For Hg2SeS (P3m1) we set out to find the biaxial strain in the (0001) plane at which its volume per atom reaches 29.742 Å³, within 0.080 Å³, by calculation with PBE in VASP 6.6.1. The set of settings we were able to run comprises -2.4, -1.2, 0, +1.2 and +2.4 % and nothing else.

A first run at 0 % yielded 28.915 Å³.

The value obtained so far was too low, and since stretching a crystal usually gives it more volume, the search moved to +2.4 %, which gave 29.751 Å³.

That is close enough to the target of 29.742 Å³, and no further runs were needed.